The task: find the biaxial strain in the (001) plane that gives LaAlO3 (cubic perovskite) a maximum zone-centre phonon frequency without LO shift of 685.7 cm⁻¹, within 3.0 cm⁻¹. We calculate with PBEsol in Quantum ESPRESSO 7.5. Only a fixed set of settings is available: 0, +0.8, +1.6 and +2.4 %.

Run one uses +0.8 % and yields 692.4 cm⁻¹. Too high. To find the direction we need a second point. At +2.4 % the result is 728.6 cm⁻¹.

This moves away from the target. So the next run uses 0 %, in the opposite direction. It yields 675.2 cm⁻¹. The search ends without a match. Results for 0 % and +0.8 % bracket the target of 685.7 cm⁻¹, but both miss the tolerance. We report +0.8 % as the closest, at 692.4 cm⁻¹. Linear interpolation puts the target near +0.49 %.

The table below gives the runs in the sequence they were made.

```
strain (%)  max. phonon at Γ, no LO shift (cm⁻¹)
0.8                                        692.4
2.4                                        728.6
0                                          675.2
```